Search among crystals of three elements for a target maximum zone-centre phonon frequency without LO shift

Which of 11 crystals of three elements has a maximum zone-centre phonon frequency without LO shift of 198.3 cm⁻¹, within 20.0 cm⁻¹? I calculated the maximum zone-centre phonon frequency without LO shift with PBE in VASP 6.6.1, one candidate at a time.

Below, each candidate is listed with its known mean atomic mass.

| candidate | mean atomic mass (u) |
|---|---|
| GaNi3Hg2 (P4/mmm) | 108 |
| LiAgO (P6_3/mmc) | 44 |
| VWO4 (Cmmm) | 50 |
| Sc3InN4 (C2/m) | 38 |
| GeTeO4 (Cmmm) | 44 |
| MoTeO6 (P4mm) | 40 |
| LiNbO3 (R3m) | 30 |
| ZnCuO2 (P-6m2) | 40 |
| LaSbO3 (P2_1/m) | 62 |
| Ti2MnOs (Heusler) | 85 |
| Ga2SbAs (P3m1) | 84 |

For crystals of three elements, earlier results indicate that a higher mean atomic mass mostly goes with a smaller value of maximum zone-centre phonon frequency without LO shift, and I chose the candidates with this in mind.

A first run for MoTeO6 gives 923.1 cm⁻¹. The result lies above the target, so the next candidate was GaNi3Hg2, with a higher mean atomic mass of 108 u. Its result is 201.7 cm⁻¹. This crystal is the one I was looking for.